# Setting the density of Ga (Cmce) by pressure

This memo records a search for the pressure at which Ga (Cmce) has a density of 6.48 g/cm³, within 0.07 g/cm³, using PBEsol in the unnamed plane-wave code. Calculations can be carried out for 0, 5, 10 and 20 GPa only, and at no other setting.

Run 1 at 0 GPa: 6.07 g/cm³. The current value is too low. Since pressure raises the density, the next run uses 10 GPa. It gives 6.86 g/cm³. Drawing a straight line through the last two points puts the target near 5.2 GPa. The run at 5 GPa, the closest available setting, gives 6.51 g/cm³. This is within tolerance of the target, and the search ends.